This search looks for a crystal with a minimum direct gap of 5.355 eV, within 0.100 eV, among 11 crystals that contain sodium. The minimum direct gap is calculated with r2SCAN+rVV10 in VASP 6.6.1, one candidate at a time. The following table lists the mean atomic mass of the candidates, which is already known.

```
candidate,structure,mean atomic mass (u)
CsNaTa2O6,Amm2,61
Na3Bi,P6_3/mmc,69
NaTl2RhF6,Fm-3m,65
NaCl,Cmcm,29
Na3As,P6_3/mmc,36
NaAuC2N2,R-3,45
NaCuBr2,R-3m,62
K2NaRhF6,Fm-3m,32
Na2PtH4,I4/mmm,35
NaTa2AgO6,Amm2,59
Na2Cu2TeSe,P4mm,63
```

In earlier results for crystals that contain sodium, the mean atomic mass and the minimum direct gap mostly move in opposite directions. Candidates with a higher mean atomic mass are therefore expected to have a smaller minimum direct gap. This guides the choice.

NaCuBr2 is calculated first. It gives 1.885 eV. The target is higher than this result. The next choice is NaCl, whose mean atomic mass is lower, at 29 u. It gives 5.412 eV. The target of 5.355 eV is met by this crystal. The search stops after two runs.